Consider 13 aluminium-doped crystals. Using GFN1-xTB in tblite, we calculate the maximum gap near the Fermi level candidate by candidate until one reaches 2.229 eV within 0.100 eV. The distance to the site's neighbours of every candidate is already known from earlier calculations, and the values are collected in the following table.

```
candidate  crystal structure                                                                 defect  mean distance to neighbours (Å)
Si7Ge8Sn                  Cm                                             Al-doped, cell of 32 atoms                            2.490
Ge                  P4_32_12                                             Al-doped, cell of 24 atoms                            2.595
Si7SnC8                F-43m                                             Al-doped, cell of 32 atoms                            2.101
Si4SnC5                   Cm                                             Al-doped, cell of 30 atoms                            2.051
C                    diamond                                             Al-doped, cell of 54 atoms                            1.782
Si5PbC6                 P3m1                                             Al-doped, cell of 36 atoms                            2.132
GaB4P2N3                 R3m                                             Al-doped, cell of 40 atoms                            1.881
SiC                 wurtzite  Al-doped, −0.75% biaxial strain in the (0001) plane, cell of 36 atoms                            2.041
GeC                     P3m1                                             Al-doped, cell of 30 atoms                            2.046
BAs                        –                                      Al-doped, sheet, cell of 32 atoms                            2.315
Si4GeC5                 P3m1                                             Al-doped, cell of 40 atoms                            2.073
BP                         –                                      Al-doped, sheet, cell of 32 atoms                            2.253
Si7Ge3                    Cm                                             Al-doped, cell of 30 atoms                            2.482
```

Earlier results for aluminium-doped crystals show that distance to the site's neighbours and maximum gap near the Fermi level mostly move in opposite directions, so that a larger distance to the site's neighbours tends to go with a smaller value of maximum gap near the Fermi level. We use this to guide the choice among the candidates.

1. Beginning with Al-doped Si7SnC8, we find 1.897 eV.
2. The value lies below the target, so the next candidate should have a smaller distance to the site's neighbours. We take Al-doped SiC, with 2.041 Å, and obtain 2.207 eV.

This is the crystal we were looking for, and it took two runs to find it.